The target is a volume per atom of 26.58 Å³ for Bi2Sb2Se3S3 (R3m), with a tolerance of 0.10 Å³. The setting varied is share of Se replaced by Te. Each run is a PET-OMat-S+D3(BJ) calculation in UPET 0.3.1. The settings that can be computed are 0, 16.7, 50, 83.3 and 100 %.

The search starts at 100 %. The result there is 28.60 Å³. The first run sat at the edge of the available settings. It came out too high. Settings on only one side are left to try. The run with 83.3 % gives 28.24 Å³. A straight line through the last two runs reaches the target at about 6 %. The nearest available setting is 0 %. It gives 26.11 Å³. The next setting comes from a straight line through the last two runs, which gives about 18 %. The nearest available choice is 16.7 %. The run there gives 26.53 Å³. The result meets the target within the tolerance. No further runs are needed.